This search asks which of 15 crystals of two elements reaches a density of 5.62 g/cm³, within 0.50 g/cm³. We use r2SCAN in the unnamed code and calculate one candidate at a time. To guide the search, we can use the mean atomic mass of each candidate, which is already known and given in the table.

```
candidate	structure	mean atomic mass (u)
ZrO2	P4_2/mnm	41
InBi	NiAs type	162
PtTe	P4_2/mmc	161
FeTe2	Pnnm	104
AlSb	P4_2/mnm	74
CdO	P6_3/mmc	64
Ga4Ag	Ccce	77
Ti2Pd	I4/mmm	67
Cu2Se	Cmcm	69
Lu2C	R-3m	121
LaMg	CsCl type	82
InS	wurtzite	73
TaW3	Cmmm	183
W3Mo	Cmmm	162
Ni3As	P6_3/mmc	63
```

Our choice was guided by earlier results for crystals of two elements, which show that those with a higher mean atomic mass mostly also have a higher density.

The first candidate is FeTe2, and its density comes out as 8.13 g/cm³. This is too high, so we next take a crystal with a lower mean atomic mass: Ga4Ag, whose mean atomic mass is 77 u. It gives 6.94 g/cm³. From a linear estimate based on the last two results, a mean atomic mass of about 47 u should reach the target. The best match left is ZrO2, at 41 u, which gives 5.30 g/cm³. This crystal is therefore the one we set out to find, with 5.62 g/cm³ as the target, and no further candidates needed checking.